# SiGe (P6_3mc): solving for the biaxial strain in the (10-10) plane at a given maximum zone-centre phonon frequency without LO shift

The task is to find the biaxial strain in the (10-10) plane that puts the maximum zone-centre phonon frequency without LO shift of SiGe (P6_3mc) at 409.8 cm⁻¹, with a tolerance of 0.4 cm⁻¹. We calculate with r2SCAN, using the unnamed plane-wave code. The available settings are -0.5, 0, +0.5 and +1 %. There are no runs at any other setting.

The first calculation, at 0 %, yields 414.6 cm⁻¹.
Too high, and one run alone gives no direction. At -0.5 % the result is 418.7 cm⁻¹.
Draw a straight line through the last two points: it hits the target near +0.59 %. We take +0.5 %, the closest setting, and get 411.6 cm⁻¹.
The last step helped but fell short, so +1 % next. It gives 409.8 cm⁻¹.
That meets the target of 409.8 cm⁻¹ within the tolerance, which ends the search.